**Among crystals of space group Pm, a crystal with the right density**

One of 12 crystals of space group Pm is wanted with a density of 10.38 g/cm³, within 0.20 g/cm³. Candidates are calculated one at a time with PBEsol, using VASP 6.6.1. The following table gives the known mean atomic mass for every candidate.

| candidate | mean atomic mass (u) |
|---|---|
| AlGa7SbAs5P2 | 67.09 |
| HfVNiPt5Si8 | 93.01 |
| CsLiH2O2 | 28.98 |
| Al2GaInSe2S4 | 52.47 |
| Zn3Ag3Sn2 | 94.65 |
| Al4TeSeS2 | 47.33 |
| Pd3IrSi3Ge | 83.55 |
| ZrTiNi2 | 64.12 |
| MnFe4Co3 | 56.89 |
| AlGa3AsN3 | 44.14 |
| Co2Ag2Si3Ge | 61.31 |
| MnCo2NiB4 | 34.34 |

Earlier results for crystals of space group Pm offer a useful guide: among them, a higher mean atomic mass mostly goes with a higher density. That pattern shapes the choice of which candidate to try.

First in line is Pd3IrSi3Ge, with a calculated density of 9.40 g/cm³.

The result falls short, which calls for a crystal with a higher mean atomic mass. The choice falls on HfVNiPt5Si8, at 93.01 u, and the calculation gives 10.46 g/cm³.

The result sits close enough to the target to settle the matter, and the search ends with this crystal after two runs.